### How I found the share of Zn replaced by Cd for a chosen mean nearest-neighbour distance in Mg2Zn3O5 (Cm)

To find the share of Zn replaced by Cd that brings the mean nearest-neighbour distance of Mg2Zn3O5 (Cm) to 1.9582 Å (within 0.0040 Å), I ran a series of LDA calculations in CP2K. The only settings I can do runs at are 0, 33.3, 66.7 and 100 %.

First I tried 33.3 %. That gives 1.9762 Å. The value is above the target, and with a single point I can't tell the direction, so I tried 66.7 % next, which gives 2.0003 Å. Linearly, the last two runs point to about 8 %. I used 0 %, the nearest available setting, which comes out at 1.9557 Å. This is close enough to 1.9582 Å, so no further runs were needed.